Search over pressure for a target density of BeTe (zinc blende)

At which pressure does the density of BeTe (zinc blende) reach 5.727 g/cm³, within 0.020 g/cm³? LDA calculations in Quantum ESPRESSO answer this. Calculations are limited to the settings 0, 2, 4 and 6 GPa.

The run at 4 GPa comes first and returns 5.587 g/cm³.

So far the result is too low, and pressure raises the density. The search therefore moves to 6 GPa and obtains 5.722 g/cm³. That meets the target 5.727 g/cm³ within the tolerance. Search complete after two runs.